The goal is a band gap of 1.217 eV, within 0.007 eV, for TaNbO5 (I4mm). The setting to adjust is the pressure, and each run uses PBEsol in CP2K 2026.2. The settings that can be run are 0, 2, 4, 6 and 8 GPa, and nothing in between.

Starting at 0 GPa, the result is 1.161 eV. Since the starting setting was an extreme one and its result came out too low, the search can only move in one direction. Trying 2 GPa gives 1.197 eV. Taking a straight line through the last two points, the target falls at about 3.1 GPa. Running at the nearest setting, 4 GPa, gives 1.233 eV. No setting meets the tolerance. The target of 1.217 eV lies between the results for 2 GPa and 4 GPa, two neighbouring settings, but neither is close enough. The closer one is 4 GPa, with 1.233 eV. A straight line between the two results reaches 1.217 eV at about 3.1 GPa.